Finding the biaxial strain in the (10-10) plane that gives TaCuN2 (R-3m) the density we want

Our goal here is a density of 9.048 g/cm³ for TaCuN2 (R-3m), within 0.020 g/cm³. We vary the biaxial strain in the (10-10) plane and calculate each setting with PBE in GPAW. The runs are limited to -1.6, -0.8, 0, +0.8 and +1.6 %, and nothing in between.

The first run, at 0 %, gives 8.947 g/cm³. Right now we are too low. Here the physics helps: stretching a crystal usually lowers its density. That points us to -0.8 %, which gives 9.048 g/cm³. So -0.8 % is our answer, with 9.048 g/cm³. It takes two runs to get there.